LDA calculations in Quantum ESPRESSO 7.5 are used to find the share of Cu replaced by Al at which the mean nearest-neighbour distance of Cu (fcc) equals 2.779 Å to within 0.020 Å. Runs are available at 0, 25, 50, 75 and 100 % and at no other settings.

The search opens with a run at 25 %, which gives 2.537 Å. The value lies below the target. One point does not show the direction of change, so we try 75 % next and get 2.723 Å. A straight line through the last two runs reaches the target at about 90 %. The nearest available setting is 100 %, which gives 2.818 Å. The search ends without a match. The target of 2.779 Å falls between the results of 75 % and 100 %, which are adjacent among the available settings, yet neither comes within the tolerance. Of the two, 100 % is closer, at 2.818 Å, and linear interpolation puts the target near 90 %.